Sought: the pressure that gives Co3RuSi8 (R-3m) a lattice parameter c of 38.181 Å ± 0.020 Å. Method: PBEsol. Program: CP2K. Calculations are available only at 0, 2, 4, 6 and 8 GPa.

The first run, at 0 GPa, gives 38.527 Å.
The result is too high. The next setting, 2 GPa, was taken on the side indicated by the fact that pressure usually shortens the lattice parameters. It gave 38.405 Å.
A straight line through the last two runs reaches the target at about 5.7 GPa. The nearest available setting is 6 GPa, which gives 38.177 Å.
This satisfies the tolerance for the target value 38.181 Å, and the search ends after three runs.